Our target is a density of 9.17 g/cm³ for La2Co3Cu3 (Pmmm), within 0.02 g/cm³, and the setting to vary is the biaxial strain in the (001) plane. Each run is an LDA calculation in Quantum ESPRESSO. Any answer has to come from a short list, since runs are available at -2.4, -1.2, 0, +1.2 and +2.4 % and nowhere in between.

The first run, at 0 %, gives 9.23 g/cm³.

Because stretching a crystal usually lowers its density, a value that is too high points towards +2.4 %. Running that setting yields 9.05 g/cm³.

On a straight line through the last two points, the target falls at about +0.8 %. The closest setting we can use is +1.2 %, and it yields 9.13 g/cm³.

No setting meets the target of 9.17 g/cm³. It lies between the values for the adjacent settings 0 % and +1.2 %, and both fall outside the tolerance. +1.2 % comes closest, with 9.13 g/cm³. A simple linear interpolation puts the crossing point at around +0.7 %.